**Crystals of space group P-4 screened for a given band gap**

Which of 8 crystals of space group P-4 has a band gap of 3.6 eV, within 0.1 eV? Candidates were calculated one at a time with r2SCAN in the unnamed plane-wave code.

The table below lists the mean nearest-neighbour distance of each candidate, taken from earlier calculations.

```
candidate     mean nearest-neighbour distance (Å)
ScGaN2O8                                    1.463
ScGaP2O8                                    1.593
NaLiI6O16                                   1.871
MgSiSbAs                                    2.514
MgCdSi2As2P2                                2.370
LiI3O8                                      1.863
ScGaAs2O8                                   1.716
ZnGeAsP                                     2.383
```

The choice was guided by earlier results for crystals of space group P-4, in which a larger mean nearest-neighbour distance mostly went with a smaller band gap. The first candidate was ScGaN2O8, with a band gap of 4.4 eV. The value was above the target. A larger mean nearest-neighbour distance was needed, and ScGaP2O8, at 1.593 Å, gave 5.7 eV. Against the rule of thumb, ScGaP2O8 took the result further from the target. The mean nearest-neighbour distance was clearly not the only factor, and the search continued. Being too high, the result pointed to a larger mean nearest-neighbour distance. NaLiI6O16 (1.871 Å) was calculated next and gave 3.7 eV. The crystal sought had been found, after three runs.